The aim is to find which of 8 crystals of four elements has a longitudinal speed of sound of 3.15 km/s, to within 0.04 km/s. The longitudinal speed of sound is calculated for one candidate at a time with Stillinger-Weber in LAMMPS 22 Jul 2025.

Earlier calculations give the following mean nearest-neighbour distance for the candidates:

```
candidate    structure  mean nearest-neighbour distance (Å)
Cd6HgTe6Se          Cm                               2.7499
Zn3HgTe2S2        P3m1                               2.4568
Cd3HgTe3S         Imm2                               2.6564
Zn6CdTe4Se3        R3m                               2.5466
Zn5HgTe3Se3       P3m1                               2.5303
Cd2Hg2Te3Se        R3m                               2.7318
CdHgTeSe           R3m                               2.6735
ZnCd2HgSe4       P-4m2                               2.5653
```

Earlier results for crystals of four elements show that those with a larger mean nearest-neighbour distance mostly have a lower longitudinal speed of sound, which guides the choice of candidate. First, ZnCd2HgSe4 is calculated: 3.81 km/s. The value is above the target. The next candidate has a larger mean nearest-neighbour distance: CdHgTeSe, at 2.6735 Å, which gives 3.23 km/s. This is too high, so a crystal with a larger mean nearest-neighbour distance is tried next: Cd2Hg2Te3Se, whose mean nearest-neighbour distance is 2.7318 Å. It gives 3.14 km/s. That matches the target of 3.15 km/s, and the search stops after three runs.